We search 12 crystals of three elements for one with a density of states near the Fermi level of 0.217 states/eV per atom, give or take 0.010 states/eV per atom, running PBE+D3(BJ) in GPAW for one candidate at a time. The structures come from an earlier relaxation with PBE, a different method from the one used here.

Each candidate comes with a known mean atomic mass, as follows:

```
candidate  structure  mean atomic mass (u)
NaHg4As3      P4/mmm                131.26
Ba3Cd2Bi3      P-4m2                157.97
RbHg4As3      P4/mmm                139.07
Ga2AsN           R3m                 57.09
MgInAg2      Heusler                 88.72
CsHg4As3      P4/mmm                145.00
Ga2PN            R3m                 46.11
GaBi3Br3       Pm-3m                133.77
Si2GeC          P3m1                 35.20
KHg4As3       P4/mmm                133.28
HgBiO2      P6_3/mmc                110.39
CuAg2Sn         Pmm2                 99.50
```

Earlier results for crystals of three elements show that those with a higher mean atomic mass mostly have a higher density of states near the Fermi level. This guides the choice of candidates.

First candidate: KHg4As3. Its density of states near the Fermi level comes out at 0.352 states/eV per atom. The result lies above the target. Next is MgInAg2, whose mean atomic mass is lower (88.72 u), and it yields 0.213 states/eV per atom. This is the crystal we want, and the search ends.